The question in this part is which of 12 crystals of space group P4/mmm that contain oxygen has a net spin moment per atom of 0.765 μB, within 0.020 μB, where the net spin moment per atom is calculated for one candidate at a time with PBE in FLEUR MaX-R8.1.

From earlier calculations, the density of states near the Fermi level is available for every candidate, as shown in the following table.

```
candidate  DOS within 0.2 eV of the Fermi level (states/eV per atom)
Sr2ZrRuO6                                                      0.245
AlRuBi2O6                                                      0.329
CoAgO2                                                         0.897
CaOsTeO2                                                       0.470
La2VCrO6                                                       0.339
FePbCO2                                                        0.378
Sr2Co2O5                                                       0.641
Ba2HfVO6                                                       0.264
Ca2TaFeO6                                                      0.282
Y2NiSiO6                                                       0.143
SrFeNO2                                                        0.431
La2TiMnO6                                                      0.324
```

Previous results for crystals of space group P4/mmm that contain oxygen reveal a tendency for a higher density of states near the Fermi level to accompany a larger net spin moment per atom, and the candidates were chosen with this in mind.

The search begins with Y2NiSiO6, for which the calculation gives 0.057 μB.

This is too low, so the next candidate should have a higher density of states near the Fermi level: CoAgO2, with a density of states near the Fermi level of 0.897 states/eV per atom, which gives 0.778 μB.

Since this result lies within the tolerance, this crystal is the one being looked for, and the search was complete after two runs.